## Matching a wanted formation energy among crystals of space group R3m that contain phosphorus

Among 10 crystals of space group R3m that contain phosphorus, we look for one whose formation energy is 0.13 eV/atom, give or take 0.02 eV/atom, using PBEsol in VASP to calculate one candidate after another. The following table lists the known mean atomic mass of each candidate.

| candidate | mean atomic mass (u) |
|---|---|
| Al6InSb5P2 | 67.7 |
| Al4AsP2N | 32.4 |
| Al4GaAs4P | 50.8 |
| Al3Ga2As4P | 55.1 |
| NiAgPI | 81.1 |
| Mg2Pb2As3P | 89.8 |
| Al3GaAs3P | 50.8 |
| In3B2As3P2 | 65.3 |
| ScB4P5 | 24.3 |
| ZnAlPS | 38.8 |

The search is guided by earlier results for crystals of space group R3m that contain phosphorus, in which a higher mean atomic mass usually came with a higher formation energy.

First up is ScB4P5, which gives -0.35 eV/atom. The result is too low. Aiming higher, we pick a candidate with a higher mean atomic mass, namely In3B2As3P2 with 65.3 u, and obtain 0.14 eV/atom. That matches the target of 0.13 eV/atom within the tolerance, so the search ends with this crystal.